At which pressure does the volume per atom of LiZnP (half-Heusler) reach 14.099 Å³, to within 0.090 Å³? Calculations with PBEsol in Quantum ESPRESSO are used to find out. Calculations can be run only at the following settings: 0, 3, 6 and 12 GPa.

Starting at 0 GPa, we obtain 15.115 Å³. The value so far is too high. Since pressure lowers the volume per atom, the next setting to try is 3 GPa, which gives 14.553 Å³. The last two points, joined by a straight line, reach the target at about 5.4 GPa. The closest available setting, 6 GPa, gives 14.077 Å³. Since this is close enough to 14.099 Å³, the search ends at this point.